To locate the pressure at which TaAlO4 (P-4m2) attains a density of 7.93 g/cm³ within 0.01 g/cm³, we performed PBEsol calculations in VASP 6.6.1 at several settings. The setup permits computations at 0, 1.5, 3, 4.5 and 6 GPa, and no further settings are included in the series.

A first calculation at 0 GPa gives a value of 7.71 g/cm³. As the current result is too low and pressure raises the density, the search continues on the side this indicates, with 3 GPa. That run gives 7.82 g/cm³.

From a straight line through the last two points, the target should lie at about 6.0 GPa. The closest setting that can be used is 6 GPa, which yields 7.93 g/cm³. With this value inside the tolerance, the search is complete after three runs.